The search covers 12 crystals that contain molybdenum and seeks a density of states near the Fermi level of 0.277 states/eV per atom, within 0.030 states/eV per atom. Each step is one HSE06 calculation in the unnamed plane-wave code. Relaxation of the structures was done first, with PBEsol.

Each candidate's mean atomic mass, known in advance, is given below.

| candidate | mean atomic mass (u) |
|---|---|
| PtIrMo6 (Pm-3) | 120.38 |
| HfNbMo2N4 (P2/m) | 64.92 |
| TiNbMo2N4 (P3m1) | 48.59 |
| Al2PtMo (P4/mmm) | 86.25 |
| TiVMo2N4 (P3m1) | 43.34 |
| HfTiMo2N4 (P2/m) | 59.29 |
| ZrTiMo2N4 (P3m1) | 48.38 |
| TiRuMo2N4 (P3m1) | 49.61 |
| PtRhMo6 (Pm-3) | 109.21 |
| Zr2Mo3N5 (P-6m2) | 54.03 |
| TiMoN2 (Pnnm) | 42.96 |
| Ta3MoN2 (P3m1) | 111.14 |

For crystals that contain molybdenum, a higher mean atomic mass has mostly gone with a higher density of states near the Fermi level in earlier results, and the choice follows this. The search starts with PtIrMo6, which gives 0.896 states/eV per atom. Too high, so next a crystal with a lower mean atomic mass: TiMoN2, at 42.96 u. It gives 0.286 states/eV per atom. This is the crystal sought, and the search stops here after two runs.